Take TiMoH (Amm2). Which biaxial strain in the (001) plane gives it a density of 7.282 g/cm³, to within 0.010 g/cm³? We'll find out by running PBEsol in GPAW 26.7.0. Runs are possible at -2.4, -1.6, -0.8 and 0 %. That's the full list.

At 0 %, the result is 7.071 g/cm³. That's our starting point. Our value is too low. Because stretching a crystal usually lowers its density, the next step is −0.8 %. It gives 7.138 g/cm³. Draw a straight line through the last two runs. It hits the target at about −2.52 %. The nearest setting we can use is −2.4 %. There we get 7.278 g/cm³. That is close enough to 7.282 g/cm³. The search is done after three runs.